One candidate at a time, LDA (VWN) calculations in FLEUR MaX-R8.1 are used to find which of 12 crystals that contain aluminium reaches a minimum direct gap of 1.42 eV, to within 0.08 eV. Geometries: relaxed earlier with PBEsol.

Candidates and their mean atomic masses, known in advance:

| candidate | mean atomic mass (u) |
|---|---|
| AlCuO2 (P6_3/mmc) | 30.63 |
| ScAl2GaN4 (R3m) | 28.08 |
| GaAlAs2 (R3m) | 61.64 |
| YAl2N3 (P3m1) | 30.82 |
| Sc4AlGaN6 (C2/m) | 30.05 |
| Al3SbAs2 (P3m1) | 58.76 |
| AlInCu2O4 (P-3m1) | 41.61 |
| ScAl2N3 (I-4m2) | 23.49 |
| AlB2As3 (Imm2) | 45.56 |
| Al2AsP (R3m) | 39.96 |
| Al2O3 (R3m) | 20.39 |
| YAl2InN4 (P3m1) | 39.21 |

Among crystals that contain aluminium, earlier results indicate that a higher mean atomic mass mostly goes with a smaller minimum direct gap. The choice of candidates was guided by this. First run, ScAl2N3: minimum direct gap 2.37 eV. This is too high, so a crystal with a higher mean atomic mass is taken next: YAl2InN4, with 39.21 u. It gives 1.35 eV. This matches the target within the tolerance, and the search ends with this crystal.